Sought: one of 11 films that contain aluminium with an ionisation energy of 7.03 eV, within 0.08 eV. Candidates are calculated one at a time with PBEsol in Quantum ESPRESSO.

Earlier calculations give the band gap for each candidate, as follows.

\begin{tabular}{lrrr}
\hline
candidate & crystal structure & film & band gap (eV) \\
\hline
AlGa2In2P5(11-20) & R3m & 6.0 Å & 0.5 \\
AlGa3SbAs3(010) & Cm & 4.1 Å & 1.5 \\
Al2BAs3(010) & – & 11 Å, As at the surface & 0.5 \\
Al2GaAsP2(010) & Imm2 & 7.8 Å & 1.1 \\
AlGaAsP(010) & Pmc2\_1 & 13.6 Å & 1.0 \\
Al2O3(11-20) & R3m & 6.0 Å & 4.0 \\
ScAl2Ga3N6(10-10) & P31m & 9.7 Å & 2.3 \\
AlGaIn2P4(010) & Cm & 6.0 Å & 1.1 \\
TaAlO4(010) & C2/c & 10.0 Å & 3.2 \\
Al3InN4(010) & Cm & 6.4 Å & 1.8 \\
YScAl2N4(11-20) & R-3m & 7.8 Å & 0.8 \\
\hline
\end{tabular}

Within films that contain aluminium, earlier results show band gap and ionisation energy mostly rising together, a larger band gap with a higher ionisation energy. This guides the search. First candidate: AlGa2In2P5(11-20). Its ionisation energy comes out as 5.40 eV. The value lies below the target, so ScAl2Ga3N6(10-10) is chosen for its larger band gap, 2.3 eV. It yields 6.00 eV. The result lies below the target, so TaAlO4(010) is tried next, as its band gap is larger (3.2 eV). It gives 7.01 eV. This is within the tolerance, and the search stops at this crystal after three runs.